This section finds the biaxial strain in the (001) plane giving In4P3N (P-43m) a strain normal to the plane of −0.848 %, within 0.200 %, using GFN1-xTB calculations in tblite. The permitted settings are -1.6, -0.8, +0.8 and +1.6 %. No other values can be requested.

The first run, at −1.6 %, gives 1.929 %. −0.8 % is chosen next. The value so far is too high, and a crystal that is stretched in a plane usually gets thinner across it. The run with −0.8 % gives 0.958 %. Fitting a straight line to the last two results puts the target near +0.69 %. The run at +0.8 %, the closest available setting, gives −0.961 %. With −0.961 % at +0.8 %, the target of −0.848 % is met after three runs.